Lattice parameter a of PtSe2 (CdI2 type) as a function of share of Pt replaced by Mg

This section describes a search for the share of Pt replaced by Mg that brings the lattice parameter a of PtSe2 (CdI2 type) to 3.8274 Å, within a tolerance of 0.0004 Å. All runs used rVV10 in the unnamed code. Only the settings 0, 5.56, 11.11 and 16.67 % are accessible in these calculations.

Starting at 0 %, we obtain 3.8266 Å. Because the first run was made at an extreme setting and its value came out too low, the search can move in one direction only. With 5.56 %, the result is 3.8276 Å. This is within the tolerance, so the search is complete. Interpolation between the runs suggests that the value equals 3.8274 Å at about 4.45 %.